The question is which pressure brings the lattice parameter a of BaMg2Sb2 (P-3m1) to 4.640 Å, within 0.008 Å. Calculations with PBEsol in VASP answer it. Runs are available only at 0, 1.5, 3 and 4.5 GPa.

The search begins at 0 GPa, with a result of 4.762 Å. Current result: too high. Because pressure usually shortens the lattice parameters, the search moves to 1.5 GPa. Result: 4.709 Å. A straight line through the last two runs reaches the target at about 3.5 GPa. The nearest available setting, 3 GPa, gives 4.664 Å. By a linear estimate the target lies at about 3.8 GPa. The next run is at the nearest available setting, 4.5 GPa: 4.625 Å. The search ends without a match. Settings 3 GPa and 4.5 GPa are adjacent and bracket the target of 4.640 Å. Neither result is within tolerance. Closest: 4.5 GPa, with 4.625 Å. A straight line between them gives about 3.9 GPa.